This search looked for an electron affinity of 4.710 eV, within 0.060 eV, among 10 films that contain silver. The electron affinity was computed candidate by candidate with LDA in VASP. The crystal structures had been relaxed with r2SCAN before these calculations. The band gap of each candidate was known from earlier calculations and is listed below.

```
candidate     crystal structure                     film  band gap (eV)
InAgSe2(110)              I-42d                   10.7 Å           0.90
InAgS2(010)              Pna2_1                    4.1 Å           1.91
TlAgSe(010)                Pnma                   11.5 Å           0.92
CsAgCl2(001)               Cmcm                    8.3 Å           2.56
NaAgCl2(001)                  –  11 Å, Na at the surface           1.57
Ag2S3(100)                 Fdd2                   12.0 Å           0.95
LiAgCl2(001)                  –  11 Å, Li at the surface           1.84
AgCl(001)                     –  11 Å, Ag at the surface           0.86
CuAgCl2(001)                  –  11 Å, Cu at the surface           0.33
TlAgTe(010)                Pnma                    9.7 Å           0.88
```

The search drew on earlier results for films that contain silver, in which a larger band gap mostly coincided with a smaller electron affinity.

The first calculation, for NaAgCl2(001), returned 3.436 eV.

The result lay below the target. The next candidate, CuAgCl2(001), had a smaller band gap (0.33 eV) and gave 5.274 eV.

Linear estimate of the band gap at the target: about 0.71 eV. Nearest remaining candidate: AgCl(001) (0.86 eV). Result: 4.994 eV.

Since the value exceeded the target, Ag2S3(100) was chosen for its larger band gap of 0.95 eV. Its result was 4.689 eV.

With this result inside the tolerance, the crystal was identified and no further candidates were examined. The search used four runs.